We want the pressure at which the volume per atom of InCd2SbO2 (I4/mmm) reaches 18.00 Å³, within 0.06 Å³, and we find it with WC calculations in SIESTA. Here the calculations cover 0, 2.5, 5 and 7.5 GPa and no other settings.

We begin with 7.5 GPa, which gives 17.21 Å³. Right now we are too low. Here the physics helps: pressure lowers the volume per atom. That points us to 5 GPa, which gives 17.58 Å³.

If we draw a straight line through the last two points, it reaches the target near 2.2 GPa. We run the closest available setting, 2.5 GPa, and get 17.99 Å³. Close enough: the result sits within the tolerance, so the search ends here.